# On the strain along [001] under uniaxial stress required for a given volume per atom of Cu3AsS4 (P-43m)

Which strain along [001] under uniaxial stress brings the volume per atom of Cu3AsS4 (P-43m) to 18.258 Å³, within 0.006 Å³? Calculations with r2SCAN in VASP can answer this. Please keep in mind that only 0, +1, +2 and +3 % can be computed. Intermediate settings are not accessible.

At 0 %, the calculation gives 18.171 Å³. Because stretching a crystal usually gives it more volume, and the current value is too low, the appropriate next step is +1 %. The run there gives 18.215 Å³. Drawing a straight line through the two most recent points puts the target near +2.0 %, so the next run is at +2 %, the closest setting available, and it yields 18.256 Å³. This lies within the tolerance, so the search ends here.

For reference, the table below lists all runs described above, in the order in which they were made.

| strain (%) | volume per atom (Å³) |
|---|---|
| 0 | 18.171 |
| 1 | 18.215 |
| 2 | 18.256 |